We set out to find which biaxial strain in the (0001) plane gives GaIn3Te2Se2 (P3m1) a density of 5.375 g/cm³, within 0.009 g/cm³, by calculating with PBE+D3(BJ) in Quantum ESPRESSO 7.5. Only certain settings are open to the calculations here, namely 0, +1, +2 and +3 %.

At 0 %, the starting point, the result is 5.553 g/cm³. At this point the value is too high. It is well established that stretching a crystal usually lowers its density, so +1 % is the sensible next step. It gives 5.493 g/cm³. If the last two results are joined by a straight line, the target lies at about +3.0 %. The nearest setting available, +3 %, gives 5.374 g/cm³. That is within the tolerance, so the search stops here.

Here, for completeness, are all the calculations in the order they were done.

| strain (%) | density (g/cm³) |
|---|---|
| 0 | 5.553 |
| 1 | 5.493 |
| 3 | 5.374 |